The question is at which biaxial strain in the (001) plane the minimum direct gap of PbTiO3 (I4/m) reaches 2.412 eV, within 0.007 eV. We answer it with PBE calculations in VASP 6.6.1. Any run has to use one of -1.5, -0.75, 0, +0.75 and +1.5 %. Settings in between are not available.

We start at 0 % and get 2.377 eV. Too low, and with a single point the direction is unclear. A second run at +1.5 % gives 2.446 eV. A straight line through the last two runs reaches the target at about +0.76 %. The nearest available setting is +0.75 %, and it gives 2.412 eV. The result matches 2.412 eV within the tolerance, which ends the search after three runs.